Strain normal to the plane of Mg5HgTe2Se3S (Cm) as a function of biaxial strain in the (100) plane

At what biaxial strain in the (100) plane is the strain normal to the plane of Mg5HgTe2Se3S (Cm) equal to 2.3 %, within 0.3 %? PBEsol calculations in VASP 6.6.1 give the answer. Runs are possible only at the following settings: -2.4, -1.2, +1.2 and +2.4 %.

At -2.4 % the result is 2.9 %. +1.2 % comes next, because a crystal that is stretched in a plane usually gets thinner across it and the value so far is too high. It gives -1.4 %.

The results at -2.4 % and +1.2 % bracket the target. At -1.2 %, between the two, the result is 1.4 %. Neither neighbour is within the tolerance: -2.4 % and -1.2 % bracket 2.3 % but both miss. Closest: -2.4 %, at 2.9 %. A straight line between the two gives roughly -1.9 %.